### Finding a crystal with a set band gap among crystals of space group C2/m

We searched 10 crystals of space group C2/m for one with a band gap of 1.90 eV (within 0.10 eV). Candidates were calculated one after another with PBE0@PBE in GPAW 26.7.0. The crystal structures had been relaxed with PBE+D3(BJ) before these calculations. The table below gives the known mean atomic mass of each candidate.

```
candidate,mean atomic mass (u)
PtSnS4,74
MgCdS10,38
MgZnS10,34
BiI,168
MgHgS10,45
Bi4Se3S3,117
LiBiCl4,60
Mg2ZnCl6,36
ZrHf2Se6,102
W2SeS3,90
```

Earlier results had shown that, for crystals of space group C2/m, the mean atomic mass and band gap mostly move in opposite directions, a higher mean atomic mass going with a smaller band gap. This informed the choice.

We started with Mg2ZnCl6, which gave 6.91 eV. This was too high, so a crystal with a higher mean atomic mass came next: Bi4Se3S3, whose mean atomic mass is 117 u. It gave 1.26 eV. Following a straight line through the last two points, we aimed for a mean atomic mass of about 108 u. The nearest remaining crystal, ZrHf2Se6 at 102 u, gave 1.57 eV. The last two results, on a straight line, pointed to a mean atomic mass of about 86 u. Among those left, W2SeS3 (90 u) was nearest. Its result was 1.95 eV. The result was within the tolerance, and the search ended with this crystal.